The task is to find the strain along [010] under uniaxial stress at which the uniaxial stress of Sc3AlO6 (Cm) reaches 4.178 GPa, within 0.400 GPa. Each run is a PBE calculation in VASP. The set of permitted settings is limited to -1.6, -0.8, +0.8 and +1.6 %.

Starting at -1.6 %, the run returns -4.427 GPa.

It is known that more stretching needs more tensile stress. As the value so far is too low, -0.8 % is the appropriate next setting. It yields -2.155 GPa.

A straight line through the last two runs reaches the target at about +1.43 %. The nearest available setting is +1.6 %, which gives 3.944 GPa.

The target of 4.178 GPa is met within the tolerance after three runs.